Which of 10 crystals that contain selenium has a minimum direct gap of 0.56 eV, within 0.09 eV? The minimum direct gap is calculated for one candidate at a time. The calculations use r2SCANh in VASP. Before these calculations, the structures were relaxed. The method for that step was r2SCAN.

The table below shows the known mean atomic mass of each candidate.

| candidate | mean atomic mass (u) |
|---|---|
| Nb2Pd3Se8 (Pbam) | 87.45 |
| Zn2Cd2SeS3 (R3m) | 66.34 |
| TlBiSe2 (I4/mcm) | 142.83 |
| Mg2ZnCdSe4 (Cm) | 67.79 |
| Cd2SeS (P3m1) | 83.96 |
| ZrSnSe2S2 (Cm) | 72.00 |
| Ge2PbSe3 (Immm) | 98.23 |
| ScAgSe2 (I-42d) | 77.69 |
| Hg2SeS (P3m1) | 128.05 |
| AgBSe2 (I-42d) | 69.16 |

Earlier results for crystals that contain selenium show a trend. Those with a higher mean atomic mass mostly have a smaller minimum direct gap. This guides the choice.

1. The first calculation is for Nb2Pd3Se8. It gives a minimum direct gap of 1.22 eV.
2. That is too high. So the next crystal should have a higher mean atomic mass. The choice is Ge2PbSe3, with a mean atomic mass of 98.23 u. It gives 0.51 eV.

This is the crystal we were looking for.